### Screening films with (010) faces that contain oxygen for a target ionisation energy

For 11 films with (010) faces that contain oxygen, the ionisation energy is computed candidate by candidate with PBEsol in GPAW 26.7.0 until one reaches 7.23 eV within 0.10 eV.

From earlier calculations, the candidates have the following mean nearest-neighbour distances:

| candidate | crystal structure | film | mean nearest-neighbour distance (Å) |
|---|---|---|---|
| YVPb2O6(010) | Amm2 | 9.3 Å | 1.970 |
| TiSiO4(010) | Cmmm | 15.7 Å | 1.824 |
| Ca2SnO4(010) | Pbam | 4.8 Å | 2.098 |
| HfSiO4(010) | Cmmm | 13.0 Å | 1.855 |
| Nb2O5(010) | Pmmn | 19.3 Å | 1.844 |
| SiGeO4(010) | Cmmm | 9.2 Å | 1.808 |
| Na2ZnSnO4(010) | C2/m | 6.3 Å | 2.076 |
| TiO2(010) | Pbca | 9.2 Å | 1.850 |
| La2MgTiO6(010) | P2_1/c | 5.6 Å | 1.993 |
| ZrGeO4(010) | Cmmm | 6.7 Å | 1.912 |
| HfSnO4(010) | – | 10 Å, O at the surface | 2.022 |

For films with (010) faces that contain oxygen, a lower ionisation energy is mostly found together with a larger mean nearest-neighbour distance, according to earlier results. Candidates are chosen accordingly.

The first calculation, for YVPb2O6(010), yields 6.08 eV.

The result is too low. Next is a crystal with a smaller mean nearest-neighbour distance: HfSiO4(010), with 1.855 Å. It gives 7.25 eV.

HfSiO4(010) meets the target with 7.25 eV (target 7.23 eV), after two runs.